# Searching crystals that contain oxygen for a crystal with a given Debye temperature

One candidate at a time, MACE-MPA-0 calculations in MACE give the Debye temperature of 9 crystals that contain oxygen, until one reaches 231.6 K within 10.0 K. For all candidates, the mean atomic mass is known beforehand:

```
candidate     structure  mean atomic mass (u)
MgTiO3              R3c                  24.0
Rb2KTa2NbO9        P3m1                  53.9
Sc3InO6             R-3                  34.6
Ti2ZnCdO6            R3                  37.0
Mg2GaIn3O8         R-3m                  42.2
HfWO4            P4/mmm                  71.1
BaZr2SnO6          Cmcm                  53.4
BaZn3Pb2O6           C2                  70.3
ScAl2InCd2O8         Pm                  40.5
```

The choice of candidate follows a trend from earlier results for crystals that contain oxygen: where the mean atomic mass is higher, the Debye temperature is mostly lower.

For BaZr2SnO6, the first candidate, the result is 472.5 K. The result lies above the target. Next is BaZn3Pb2O6, whose mean atomic mass of 70.3 u is higher, and the calculation gives 236.8 K. That is within the tolerance, which ends the search with this crystal.